Finding the share of Ti replaced by Nb that sets the density of states near the Fermi level of TiH2 (fluorite)

The target is a density of states near the Fermi level of 0.387 states/eV per atom for TiH2 (fluorite), with a tolerance of 0.006 states/eV per atom. The share of Ti replaced by Nb is varied, and each setting is calculated with PBE in CP2K 2026.2. The structures used here were relaxed with PBEsol before these calculations were made. Only the values 0, 25, 50, 75 and 100 % can be sampled in the calculations.

The search begins at 100 %, which gives 0.335 states/eV per atom. Run one used the outermost setting, and the value came out too low. The remaining settings are all on one side. The search moved to 75 %. This run gave 0.336 states/eV per atom. The step went the right way. Going further, to 50 %, gives 0.384 states/eV per atom. At 50 %, the value is 0.384 states/eV per atom. This meets the target of 0.387 states/eV per atom. The search took three runs.